**Finding a crystal with a chosen elastic constant C11 among crystals that contain indium**

Among 9 crystals that contain indium, we want the one that reaches an elastic constant C11 of 91.8 GPa, within 7.0 GPa. We compute the elastic constant C11 with SevenNet-l3i5 in SevenNet 0.13.0, one crystal after another. Here is the formation energy for each candidate, taken from earlier calculations.

| candidate | structure | formation energy (eV/atom) |
|---|---|---|
| Hf2Ga2InN5 | R-3m | −0.67 |
| ScGaIn2O6 | R3 | −2.09 |
| ScInO3 | R-3 | −2.53 |
| AlInCu2O4 | P-3m1 | −1.52 |
| Ga4InAs5 | I-4m2 | −0.32 |
| TiIn3O6 | R3 | −1.86 |
| InCuPtSn | F-43m | 0.03 |
| InCuF4 | R-3m | −1.91 |
| InRePb2O6 | Fm-3m | −1.25 |

We lean on a trend from earlier results. In crystals that contain indium, the ones with a higher formation energy mostly show a lower elastic constant C11, and that tells us where to look.

First up is AlInCu2O4. It comes out at 188.2 GPa.

Since we're above the target, we try Ga4InAs5, with its higher formation energy of −0.32 eV/atom. It gives 98.5 GPa.

So this is the crystal we are looking for, and we stop after two runs.